I look for the strain along [001] under uniaxial stress that gives CuAgAu2Sn2 (Immm) a uniaxial stress of 0.370 GPa, within 0.040 GPa. Method: PBE+D3(BJ), run in CP2K 2026.2. Runs are possible at -1.5, -0.75, +0.75 and +1.5 % only.

I start at -0.75 %. It gives -0.328 GPa. Current result: too low. Because more stretching needs more tensile stress, the next setting is +0.75 %. It gives 0.288 GPa. Still short of the target. I move further, to +1.5 %: 0.464 GPa. The search ends without a match. +0.75 % and +1.5 % are neighbouring settings whose results bracket 0.370 GPa, yet both miss the tolerance. I keep +0.75 % as the closest, at 0.288 GPa. Interpolating linearly, 0.370 GPa would be reached at about +1.10 %.

All runs described above are listed below in the order I made them.

```
strain (%)  uniaxial stress (GPa)
-0.75                      -0.328
0.75                        0.288
1.5                         0.464
```